The question is at which share of W replaced by Mo the lattice parameter a of WS2 (single layer) reaches 3.237 Å, within 0.004 Å. I answered it with GFN1-xTB calculations in tblite. The choice is limited to 0, 25, 50, 75 and 100 %, so any answer has to be one of those.

The run at 100 % is the starting point, and it yields 3.281 Å. Too high on the first try, and that try was already at one end of the range. So the remaining candidates all lie on one side, and the next run uses 50 %, giving 3.239 Å. That is within the tolerance, so the search stops here.